This study searches for the share of N replaced by C that brings the lattice parameter b of Si3Ge2SnN8 (Pm) to 3.045 Å, to within 0.001 Å, using PBEsol calculations in VASP 6.6.1. Only the settings 0, 4.17, 6.25 and 12.5 % were available for the runs.

We start at 6.25 %, where the calculation yields 3.040 Å. As the result is too low and the direction of change is not yet known, we try 12.5 % next and obtain 3.019 Å. A straight line through the last two runs reaches the target at about 4.8 %. The nearest available setting is 4.17 %, which gives 3.041 Å. The last step went in the right direction but not far enough, so the next run is at 0 %, further on. It gives 3.045 Å. The result lies within the tolerance, and the search is complete after four runs.